The lattice parameter c of TiCu (P4/nmm) is to be brought to 5.8863 Å (tolerance 0.0040 Å) by varying the pressure. Each run uses PBE in GPAW 26.7.0. The calculations can be done at 0, 1.5, 3 and 6 GPa and at no other settings.

Starting at 0 GPa, the result is 5.9244 Å. Value too high at this point. Because pressure usually shortens the lattice parameters, the correction points toward 3 GPa. Run at 3 GPa: 5.8851 Å. The target was 5.8863 Å, and this result is within tolerance. Done.